### Screening crystals of three elements for a chosen formation energy

Which of 12 crystals of three elements reaches a formation energy of -2.327 eV/atom, within 0.100 eV/atom? Each candidate is calculated in turn with AM05 in SIESTA. For each candidate the mean nearest-neighbour distance is known from earlier calculations and appears in the following table.

| candidate | mean nearest-neighbour distance (Å) |
|---|---|
| TaNbN2 (Amm2) | 2.189 |
| Ba3LiN (P6_3/mmc) | 2.950 |
| W4BS (I-4m2) | 2.228 |
| ZnCu2Ge (Heusler) | 2.581 |
| MgTi2O5 (Cmcm) | 1.890 |
| TaInSe2 (P-6m2) | 2.687 |
| HfGeO4 (P-4m2) | 1.956 |
| ZnCd3Te4 (Cmmm) | 2.846 |
| Be2TeS (P-4m2) | 2.214 |
| La4Bi3Sb (Pm-3m) | 3.270 |
| HfPtSi2 (Pmn2_1) | 2.574 |
| ZnCd3O4 (P-43m) | 2.057 |

Earlier results for crystals of three elements show that those with a larger mean nearest-neighbour distance mostly have a higher formation energy. The choice of candidate follows this rule.

The first candidate is ZnCd3O4, with a formation energy of -1.182 eV/atom. Too high. Moving to a smaller mean nearest-neighbour distance, the next candidate is MgTi2O5 (1.890 Å), which gives -3.149 eV/atom. The last two results, joined by a straight line, point to a mean nearest-neighbour distance of about 1.960 Å. Of the remaining crystals, HfGeO4, with 1.956 Å, is closest and gives -2.374 eV/atom. The crystal sought is thus found, its value meeting the target of -2.327 eV/atom within the tolerance.